Which of 9 crystals that contain niobium has a formation energy of -0.6848 eV/atom, within 0.1000 eV/atom, is examined here with PBEsol in the unnamed code, the formation energy being calculated for one candidate at a time. The following table lists the candidates together with their volume per atom, taken from earlier calculations.

```
candidate    structure  volume per atom (Å³)
TiNb2VO8          Cmm2                  10.9
TaNbC2            C2/m                  11.0
Ti2NbAl5        P4/mmm                  15.7
NbVSiC             R3m                  12.6
NbAl             P-3m1                  17.0
Ta2NbGe3         P-3m1                  17.6
Nb3Ir            Pm-3n                  16.7
Ta3NbGa4O16      I-42m                  12.2
TaNbC2          P4/nmm                  11.0
```

Earlier results indicate that, within crystals that contain niobium, the formation energy mostly rises with the volume per atom: those with a larger volume per atom have a higher formation energy. The search was directed on this basis. A value of -0.0126 eV/atom is found for the first candidate, Ta2NbGe3. This result is too high, so a crystal with a smaller volume per atom is taken next: Ti2NbAl5, with a volume per atom of 15.7 Å³. It gives -0.3911 eV/atom. The value is too high, and NbVSiC, having a smaller volume per atom of 12.6 Å³, is therefore examined. It gives -0.4729 eV/atom. The result lies above the target. Accordingly, TaNbC2 (C2/m), whose volume per atom of 11.0 Å³ is smaller, is calculated next and gives -0.6637 eV/atom. The candidate meeting the target is TaNbC2 (C2/m), with -0.6637 eV/atom.